Search among 10 crystals that contain titanium for a formation energy of −3.068 eV/atom, tolerance 0.100 eV/atom. Method: PBE in VASP, one candidate per run. The candidates and their mean nearest-neighbour distance, as found in earlier calculations, are as follows.

| candidate | structure | mean nearest-neighbour distance (Å) |
|---|---|---|
| Ti2CO | R-3m | 2.13 |
| Hf2TiMoN4 | R3m | 2.19 |
| ZrTiNb2B8 | Cmmm | 2.00 |
| Zr2HfTiO8 | P-42m | 2.01 |
| ZrTi2NiSi4 | Pm | 2.47 |
| ZrTiPb2O6 | Cm | 2.03 |
| Ba2TiSi2O8 | P4bm | 1.80 |
| ZrTiO4 | P4/mmm | 2.14 |
| TiMo3CN3 | P3m1 | 2.15 |
| Ca2TiPbO6 | P4/mmm | 2.13 |

For crystals that contain titanium, earlier results show a trend: those with a larger mean nearest-neighbour distance mostly have a higher formation energy. The search uses this. Hf2TiMoN4 is calculated first and gives −1.322 eV/atom. Too high. We choose ZrTiNb2B8, with a smaller mean nearest-neighbour distance of 2.00 Å. It gives −0.884 eV/atom. The result for ZrTiNb2B8 moved away from the target, against the rule of thumb. The mean nearest-neighbour distance does not decide alone. The search continues. To bring the value down, we move to Ba2TiSi2O8, whose mean nearest-neighbour distance of 1.80 Å is smaller. Its result is −3.048 eV/atom. That matches the target of −3.068 eV/atom. This is the crystal sought.